## Finding the pressure at which Ge2PbC (P3m1) reaches the wanted lattice parameter a

The task was to find, by calculation with rev-vdW-DF2 in VASP 6.6.1, the pressure at which Ge2PbC (P3m1) has a lattice parameter a of 3.23 Å within 0.01 Å. Keep in mind that we can run it at 0, 2, 4 and 6 GPa, and at no other setting.

The first setting tried was 0 GPa, and it gave 3.25 Å.

The value so far is too high. Since pressure usually shortens the lattice parameters, the next setting belongs on the side that corrects this, so I tried 2 GPa, which gives 3.23 Å. That meets the target within the tolerance, so there was no need to go further. In all, the search used two runs.